Sought is the shear strain between [010] and [001] at which SiGe (Cm) has a band gap of 0.53 eV (within 0.02 eV). Calculations with optB88-vdW in VASP are used for this. The crystal structures had been relaxed with PBE before these calculations. Only the settings 0, +1.5, +3 and +4.5 % can be used for the runs.

The first run is made at 0 %, and 0.60 eV is obtained. Too high a value was returned by the first run, made at an extreme setting. This left settings on a single side, of which +3 % was taken next. It gave 0.41 eV. Linear estimation from the last two runs points to about +1.1 %, so +1.5 % is used as the nearest setting. This yields 0.53 eV. 0.53 eV at +1.5 % is within the tolerance, so the target is met.

For reference, all runs are collected below in the order in which they were made.

| strain (%) | band gap (eV) |
|---|---|
| 0 | 0.60 |
| 3 | 0.41 |
| 1.5 | 0.53 |